## Setting the density of ZnHgS2 (P3m1) by biaxial strain in the (0001) plane

Target: a density of 6.090 g/cm³ ± 0.010 g/cm³ for ZnHgS2 (P3m1). Setting varied: biaxial strain in the (0001) plane. Method: Stillinger-Weber in LAMMPS. Runs are available only at -1.6, -0.8, 0, +0.8 and +1.6 %.

The first run, at 0 %, gives 6.140 g/cm³. The current value is too high, and stretching a crystal usually lowers its density. This points to +1.6 % as the next setting. It gives 6.043 g/cm³.

A straight line through the last two runs reaches the target at about +0.82 %. The nearest available setting, +0.8 %, gives 6.090 g/cm³. This meets the target of 6.090 g/cm³ within the allowed deviation. No further runs are needed.